# Setting the mean nearest-neighbour distance of Si2Ge (P-3m1) through the biaxial strain in the (0001) plane

At which biaxial strain in the (0001) plane does the mean nearest-neighbour distance of Si2Ge (P-3m1) reach 2.395 Å, within 0.001 Å? MACE-MPA-0 calculations in MACE answer this. Calculations are available only at the following settings: 0, +1.2, +2.4 and +3.6 %.

At 0 %, the first run yields 2.376 Å. The value so far is too low. Since stretching a crystal usually moves its atoms apart, the next run uses +1.2 %, which gives 2.382 Å. By a linear estimate, the target lies at about +3.8 %. The next run uses the nearest available setting, +3.6 %, and gives 2.395 Å. The value falls inside the tolerance around the target, 2.395 Å, and the search ends.